**Which strain along [001] under uniaxial stress gives BaTi2PbO6 (Amm2) the wanted effective electron mass**

At which strain along [001] under uniaxial stress does the effective electron mass of BaTi2PbO6 (Amm2) come to 0.802 mₑ, within 0.005 mₑ? This was answered with PBEsol calculations in VASP 6.6.1. Runs were possible only at -1.6, -0.8, 0, +0.8 and +1.6 %.

At 0 %, the first run gave 0.748 mₑ. One run below the target left the direction open, so the next was made at +1.6 %. It gave 0.803 mₑ. The tolerance was met at this point, and the search for 0.802 mₑ was complete. Between the runs, 0.802 mₑ itself corresponded to about +1.571 %, by interpolation.